### Finding the pressure at which Sr2ZrSnO6 (Pmm2) reaches the wanted mean nearest-neighbour distance

We look for the pressure at which Sr2ZrSnO6 (Pmm2) has a mean nearest-neighbour distance of 2.161 Å, within 0.002 Å. All runs use PBEsol in VASP. Only the settings 0, 4, 8 and 12 GPa are available for runs.

At 0 GPa, the first run gives 2.186 Å.
It is known that pressure usually brings the atoms closer together. With the value too high, the next setting is 8 GPa, and it gives 2.160 Å.
The target, 2.161 Å, is met within tolerance. Search complete.
By interpolation, the value would be exactly 2.161 Å at about 7.69 GPa.